There are 10 crystals that contain nickel to choose from. We want an entropy at 298 K of 24.21 J/(K·mol of atoms), with a tolerance of 0.40 J/(K·mol of atoms). UPET computes one candidate at a time with PET-OMAD-S.

The mean nearest-neighbour distance of every candidate is known from earlier calculations. It is shown below.

<table>
<tr><th>candidate</th><th>mean nearest-neighbour distance (Å)</th></tr>
<tr><td>Ni3S2 (R32)</td><td>2.2178</td></tr>
<tr><td>ZnNiAu2 (P4/mmm)</td><td>2.7050</td></tr>
<tr><td>NbNi3 (I4/mmm)</td><td>2.5411</td></tr>
<tr><td>TaNi3 (I4/mmm)</td><td>2.5384</td></tr>
<tr><td>HfNiGe (half-Heusler)</td><td>2.5083</td></tr>
<tr><td>Sc4Ni3PdSb4 (P-43m)</td><td>2.6326</td></tr>
<tr><td>NiS (NiAs type)</td><td>2.3397</td></tr>
<tr><td>AlGaNi2 (Heusler)</td><td>2.4827</td></tr>
<tr><td>TaInNi2 (Heusler)</td><td>2.6408</td></tr>
<tr><td>Hf4Ni4Ge3Sn (P-43m)</td><td>2.5229</td></tr>
</table>

We limit the rule to crystals that contain nickel. For these, earlier results show that a larger mean nearest-neighbour distance mostly means a higher entropy at 298 K. The next candidate is chosen accordingly.

The search begins with HfNiGe. It gives 31.56 J/(K·mol of atoms). The result lies above the target. So we move to a smaller mean nearest-neighbour distance. Ni3S2, with 2.2178 Å, gives 24.18 J/(K·mol of atoms). This crystal is the one we were looking for. The search ends.